**Finding a desired elastic constant C12 among crystals that contain iridium**

The goal is an elastic constant C12 of 112 GPa, within 6 GPa. We test 14 crystals that contain iridium one by one, using HSE06 in the unnamed plane-wave code.

For each candidate, the formation energy is known from earlier calculations. The values are as follows.

```
candidate  structure  formation energy (eV/atom)
InIrO4        I4_1md                     -0.9140
Ti2Co3Ir3       R-3m                     -0.2812
PdIrO2          R-3m                     -0.5155
Ta2IrW       Heusler                     -0.3941
Al2CuIr      Heusler                     -0.6867
GaIrO4        I4_1md                     -1.1288
HfMnIrGe       F-43m                     -0.2833
NbAl5Ir2      I4/mmm                     -0.8084
Ta6RhIr         Pm-3                     -0.5225
IrSn          P6/mmm                     -0.3034
Ir3Ge         I4/mcm                     -0.2170
TiMnIrGe       F-43m                     -0.4069
NbRhIr2       P4/mmm                     -0.7630
ZrMnIrGe       F-43m                     -0.2728
```

For crystals that contain iridium, formation energy and elastic constant C12 mostly rise together in earlier results. A higher formation energy therefore suggests a higher elastic constant C12.

A first calculation, for TiMnIrGe, gives 159 GPa. This is too high, so a crystal with a lower formation energy is next: NbRhIr2, with -0.7630 eV/atom. It gives 211 GPa. For NbRhIr2, the value went the wrong way. The formation energy alone does not decide the result. We continue. Since the value is too high, we try GaIrO4. Its formation energy of -1.1288 eV/atom is lower. The result is 73 GPa. Since this is too low, a crystal with a higher formation energy is taken next: InIrO4, with a formation energy of -0.9140 eV/atom, which gives 44 GPa. The result for InIrO4 moved away from the target, against the rule of thumb. So formation energy is not all that counts. The search goes on. Since the value is too low, we try NbAl5Ir2. Its formation energy of -0.8084 eV/atom is higher. The result is 109 GPa. This crystal is the one sought, and the search stops.